The lattice parameter a of Cd2AsI (P-6m2) as a function of pressure

At which pressure does the lattice parameter a of Cd2AsI (P-6m2) come to 4.192 Å, to within 0.004 Å? This question is addressed through MACE-MPA-0 calculations carried out in MACE 0.3.16. It should be noted that results can be obtained only at 0, 0.5, 1 and 2 GPa.

The initial run was made at 0 GPa and produced 4.213 Å.

Because pressure usually shortens the lattice parameters, a value that is too high indicates which side of the range to pursue. The run at 0.5 GPa was chosen on that basis and yields 4.194 Å. The result is within the tolerance, so no further runs are required.